The aim here is to find the thickness of a film with (001) faces at which TiO2 (I4_1/amd) has a minimum direct gap of 1.922 eV, to within 0.020 eV. The runs were done with PBEsol in Quantum ESPRESSO. Calculations are available only at the following settings: 4.8, 7.2, 9.6 and 12 Å.

The search begins at 9.6 Å, which gives 1.844 eV.

That is too low, and one run alone does not show which way to move, so a second run was made at 12 Å. It gives 1.821 eV.

That moved away from the target. Going the other way, to 7.2 Å, gives 1.931 eV.

That meets the target within the tolerance, which ends the search after three runs.

For reference, here are the runs from this entry in the order in which they were done.

\begin{tabular}{lr}
\hline
thickness (Å) & minimum direct gap (eV) \\
\hline
9.6 & 1.844 \\
12 & 1.821 \\
7.2 & 1.931 \\
\hline
\end{tabular}